Among 10 crystals that contain tantalum, one with a formation energy within 0.0300 eV/atom of -0.5351 eV/atom is sought. Calculations are performed with LDA in GPAW 26.7.0 for a single candidate at a time.

The candidates and their mean nearest-neighbour distance, as known from earlier calculations, are given in the table below.

| candidate | mean nearest-neighbour distance (Å) |
|---|---|
| Ta2HgMo (Heusler) | 2.8095 |
| Ti5TaSi2C4 (P-3m1) | 2.1856 |
| TiTaSiGe (Pm) | 2.5067 |
| Ti4TaNb2Al9 (Pmmm) | 2.7714 |
| TaAl (P4/mmm) | 2.7828 |
| TaSe2 (R-3m) | 2.5660 |
| TaMoSe2S2 (P3m1) | 2.4520 |
| HfTaSi4 (F222) | 2.5602 |
| TaCoSi (half-Heusler) | 2.3972 |
| TaMoC2 (P-6m2) | 2.1841 |

Among crystals that contain tantalum, a larger mean nearest-neighbour distance has in earlier results mostly gone with a higher formation energy, and the selection is guided accordingly.

1. The search begins with Ta2HgMo, which gives 0.2617 eV/atom.
2. The value is above the target. A smaller mean nearest-neighbour distance is therefore sought, and TaCoSi (2.3972 Å) is calculated next, giving -0.7366 eV/atom.
3. A linear estimate from the two latest results gives a mean nearest-neighbour distance of approximately 2.4804 Å. Of the candidates not yet calculated, TiTaSiGe lies nearest at 2.5067 Å, and it yields -0.5364 eV/atom.

It is thus the crystal that was sought, and the search ends here.